## Biaxial strain in the (010) plane and the band gap of WMo3S8 (Pmm2): locating a target value

Exercise: at which biaxial strain in the (010) plane does the band gap of WMo3S8 (Pmm2) reach 0.77 eV, within 0.01 eV? We answer this with calculations using PBE in PySCF. Before these calculations, the structures had been relaxed with PBE+D3(BJ). A calculation is possible at -2, -1, 0, +1 and +2 %, but at no other setting.

The first setting is +2 %. The value there is 0.65 eV.
Since the first run sits at the end of the range and gives a value that is too low, only one direction is open. We try 0 %. This gives 0.79 eV.
Now the target is bracketed by 0 % and +2 %. A run at +1 % gives 0.77 eV.
The run at +1 % gives 0.77 eV, within the tolerance. The answer is +1 %, found after three runs.

Here are the runs from this exercise, listed in the order they were made.

| strain (%) | band gap (eV) |
|---|---|
| 2 | 0.65 |
| 0 | 0.79 |
| 1 | 0.77 |